This section finds the pressure that gives Al5NiCuPt2 (P3m1) a lattice parameter a of 4.036 Å, within 0.002 Å. All runs used PET-MAD-S 1.6 as implemented in UPET. Only 0, 1.5, 3 and 4.5 GPa are available as settings for the runs.

We started at 0 GPa. This gives 4.083 Å. It is known that pressure usually shortens the lattice parameters. The result so far was too high, so the next setting was 3 GPa. This gave 4.050 Å.

A straight line through the last two runs points to about 4.3 GPa. The run at 4.5 GPa, the nearest setting, gives 4.035 Å. The search stops here, since the result matches 4.036 Å within the tolerance.

We list the runs in the table below. They appear in the order in which they were made.

```
pressure (GPa),a (Å)
0,4.083
3,4.050
4.5,4.035
```